This work finds, by PBE calculations with GPAW, the biaxial strain in the (001) plane for which the strain normal to the plane of Si7Sn (P-43m) equals −0.515 % to within 0.080 %. We considered exclusively the values -1, -0.5, +0.5 and +1 %.

We start at +1 % and obtain −0.754 %. Because a crystal that is stretched in a plane usually gets thinner across it, a result that is too low points to −0.5 % as the next setting. This run gives 0.402 %. From a straight line through the two latest results, the target lies near +0.69 %. We use +0.5 %, the closest setting, and obtain −0.367 %. Between the adjacent settings +0.5 % and +1 %, the results enclose the target of −0.515 %. Neither lies within the tolerance, however. The best available setting is +0.5 %, giving −0.367 %. A linear estimate puts the target at roughly +0.69 %.